Calculations with Tersoff in LAMMPS are used to find the thickness of a film with (110) faces at which the mean nearest-neighbour distance of GaN (zinc blende) comes to 1.912 Å, to within 0.001 Å. Calculations are available only at 6.4, 8, 9.5 and 11.1 Å.

At 9.5 Å, the starting point, the calculation gives 1.915 Å.

The value is higher than the target. To establish which way to proceed, a second calculation is performed at 8 Å, which yields 1.912 Å.

The value is thus close enough to the target of 1.912 Å, and the search concludes.